# Adjusting pressure to reach a chosen lattice parameter a in LiH (rock salt)

Using VASP with PBEsol, the search determines the pressure at which the lattice parameter a of LiH (rock salt) equals 3.65 Å, within a tolerance of 0.03 Å. The available settings are 0, 5, 10 and 20 GPa, and runs at any other setting are not possible.

The search begins at 0 GPa, where the calculation gives 3.97 Å. The value obtained so far is too high. Because pressure usually shortens the lattice parameters, the search moves to 10 GPa, which gives 3.73 Å. The value approached the target but did not reach it, so the next run is made further along, at 20 GPa, giving 3.58 Å. Because the results for the neighbouring settings 10 GPa and 20 GPa bracket the target of 3.65 Å without either lying within the tolerance, no setting is selected. The nearer one is 20 GPa, which gives 3.58 Å. A straight line through both results meets the target at approximately 15.3 GPa.

For reference, the runs described so far are listed below in the order in which they were performed.

```
pressure (GPa)  a (Å)
0                3.97
10               3.73
20               3.58
```